The task is to find the pressure at which YH2F (P4/mmm) has a minimum direct gap of 2.274 eV, to within 0.020 eV. Calculations with PBE, performed in Quantum ESPRESSO 7.5, provide the answer. The setup permits calculations at 0, 1.5, 3 and 6 GPa, and no other values can be chosen.

At 0 GPa, the calculation yields 2.591 eV. An initial value above the target, obtained at the limit of the range, left settings on only one side to try. Next was 3 GPa: 2.436 eV. From the last two runs, a linear estimate gives about 6.1 GPa. The next run is made at 6 GPa, the setting closest to it, with the result 2.277 eV. This result lies within the tolerance of the target, and the search ends here.